**Screening crystals of three elements for a target effective hole mass**

Among 13 crystals of three elements, a crystal with an effective hole mass of 1.13 mₑ, within 0.09 mₑ, was sought. Candidates were calculated one after another using AM05 in Quantum ESPRESSO. For each candidate, minimum direct gap was available from earlier calculations and is shown here.

```
candidate         structure  minimum direct gap (eV)
ScNbO4                P-4m2                     2.18
YAlN2                P4/mmm                     0.41
HfTiO4              P-42_1m                     2.55
CaSiO3     cubic perovskite                     4.87
Cd2SeS                P-4m2                     0.72
ZrCoAs         half-Heusler                     1.98
BaTiO3                  R3m                     2.85
ZnBeTe2                P3m1                     1.84
BaGeO3                 Amm2                     1.44
VFeBi          half-Heusler                     1.01
CaP2C                  R-3m                     0.74
CsGeCl3    cubic perovskite                     0.77
LiCoO2                 R-3m                     1.10
```

Among crystals of three elements, a larger minimum direct gap had mostly gone with a larger effective hole mass in earlier results, and the choice was guided by this. LiCoO2 was calculated first and gave 3.88 mₑ. Since the last result exceeded the target, YAlN2 was tried next, as its minimum direct gap of 0.41 eV was smaller. It gave 0.20 mₑ. A straight line through the last two results put the target at a minimum direct gap of about 0.58 eV. Of the remaining candidates, Cd2SeS came nearest, with 0.72 eV, and it gave 0.22 mₑ. To bring the value up toward the target, VFeBi was taken next for its larger minimum direct gap of 1.01 eV. The result was 1.07 mₑ. Its result lay close enough to the target of 1.13 mₑ, so this was the crystal that was looked for.